The task is to find, among 9 crystals that contain lithium, one with an elastic constant C44 of 48.83 GPa to within 1.00 GPa. I run r2SCAN+D3(BJ) in GPAW 26.7.0 for one candidate after another.

The volume per atom of each candidate is known from earlier calculations and is listed below.

| candidate | structure | volume per atom (Å³) |
|---|---|---|
| Li3BrCl2 | I4/mmm | 17.619 |
| Li2Te | antifluorite | 22.496 |
| Li3Ag | Fm-3m | 16.068 |
| LiInS2 | I-42d | 22.395 |
| Li3Ge | Fm-3m | 14.488 |
| Li3P | Fm-3m | 12.681 |
| LiZnAs | half-Heusler | 16.779 |
| LiMg | CsCl type | 19.648 |
| Li3Bi | Fm-3m | 18.249 |

Earlier results for crystals that contain lithium show that those with a larger volume per atom mostly have a smaller value of elastic constant C44. I use this to choose the next candidate.

The first candidate is Li3Bi, with an elastic constant C44 of 47.74 GPa. Too low, so I move to a smaller volume per atom and pick Li3BrCl2 (17.619 Å³). The result is 25.32 GPa. With Li3BrCl2 the result went the wrong way, which shows that the volume per atom is not the only factor. I carry on. Since the result falls short, the next pick has a smaller volume per atom: Li3P at 12.681 Å³, yielding 73.96 GPa. From the last two results, a linear estimate puts the target at a volume per atom of about 15.232 Å³. Among the remaining crystals, Li3Ge is closest with 14.488 Å³. It gives 49.09 GPa. This crystal meets the target, and I end the search.